This search looked for a crystal among 12 lead-doped crystals that contain nitrogen whose substitution energy was 6.445 eV to within 0.300 eV. Each candidate was calculated separately with PBEsol in VASP 6.6.1.

Values of change in volume per atom for each candidate, taken from earlier calculations, were as follows.

| candidate | crystal structure | defect | change in volume (%) |
|---|---|---|---|
| Hf2Nb2CN3 | Pm | Pb-doped, cell of 32 atoms | 3.355 |
| InN | rock salt | Pb-doped, cell of 32 atoms | 1.797 |
| TiNbCN | P4/mmm | Pb-doped, cell of 32 atoms | 2.788 |
| GaInN2 | I-42d | Pb-doped, cell of 32 atoms | 3.453 |
| ZrN | rock salt | Pb-doped, cell of 32 atoms | 2.594 |
| Hf2Ti6CN7 | I4/mmm | Pb-doped, cell of 32 atoms | 4.350 |
| Ti2InN | P6_3/mmc | Pb-doped, cell of 32 atoms | 0.455 |
| Sc2AlN3 | Immm | Pb-doped, cell of 30 atoms | 1.700 |
| Al3Ga2InN6 | P3m1 | Pb-doped, cell of 36 atoms | 3.700 |
| Zr2HfN3 | P-3m1 | Pb-doped, cell of 24 atoms | 3.514 |
| TaBiSN2 | P-6m2 | Pb-doped, cell of 30 atoms | 0.242 |
| GaBN2 | P3m1 | Pb-doped, cell of 48 atoms | 2.584 |

For lead-doped crystals that contain nitrogen, earlier results indicated that substitution energy mostly rose with change in volume per atom, with a larger change in volume per atom giving a higher substitution energy. Candidates were chosen accordingly. Pb-doped Zr2HfN3 was calculated first and gave 6.960 eV. The value was too high. The search moved to a smaller change in volume per atom with Pb-doped Hf2Nb2CN3 (3.355 %), which gave 6.706 eV. The tolerance was met with this crystal, and the search ended.